Question: at which share of Cd replaced by Mg does the Poisson's ratio of CdS (zinc blende) reach 0.3670, within 0.0008? Calculations with PBEsol0 in VASP 6.6.1 are used to answer it. Only the following settings can be checked: 0, 25, 50, 75 and 100 %.

Run 1 was made at 75 % and gave 0.3585. Too low. With only one point the direction is unclear, so 25 % was tried next, giving 0.3668. Since this is within tolerance, the search ends after two runs.